**Volume per atom across crystals that contain gallium and the search for a target value**

Using PET-OMat-S in UPET, the volume per atom of 13 crystals that contain gallium is calculated one at a time until one comes to 23.202 Å³, within 0.800 Å³.

Here are the candidates with their mean atomic masses, which are known in advance:

```json
[
  {"candidate": "AlGa4InAs6", "structure": "P3m1", "mean atomic mass (u)": 72.5},
  {"candidate": "GaIn2Sb3", "structure": "I-4m2", "mean atomic mass (u)": 110.8},
  {"candidate": "Ga3BSb4", "structure": "R3m", "mean atomic mass (u)": 88.4},
  {"candidate": "Al3GaSe4", "structure": "I-42m", "mean atomic mass (u)": 58.3},
  {"candidate": "GaSb3As4", "structure": "R3m", "mean atomic mass (u)": 91.8},
  {"candidate": "Ga4InSb2As3", "structure": "Imm2", "mean atomic mass (u)": 86.2},
  {"candidate": "Al2GaBP4", "structure": "Pm", "mean atomic mass (u)": 32.3},
  {"candidate": "Ga4SbAs3", "structure": "Cm", "mean atomic mass (u)": 78.2},
  {"candidate": "Ga2In2AsP3", "structure": "Pm", "mean atomic mass (u)": 67.1},
  {"candidate": "Al5GaSbP5", "structure": "Cm", "mean atomic mass (u)": 40.1},
  {"candidate": "VGa2", "structure": "P6/mmm", "mean atomic mass (u)": 63.5},
  {"candidate": "Ga2InSb2N", "structure": "P3m1", "mean atomic mass (u)": 85.3},
  {"candidate": "AlGa3In2N6", "structure": "C2/m", "mean atomic mass (u)": 45.8}
]
```

Among crystals that contain gallium, a higher mean atomic mass has mostly gone with a larger volume per atom in earlier results. That helped decide which candidate to try.

The first candidate was GaSb3As4, with a volume per atom of 34.086 Å³.

The result lies above the target. The next candidate was Al3GaSe4, with a lower mean atomic mass of 58.3 u, and it gave 23.681 Å³.

That matches the target of 23.202 Å³ within the tolerance, so this is the crystal I was looking for. It took two runs to find it.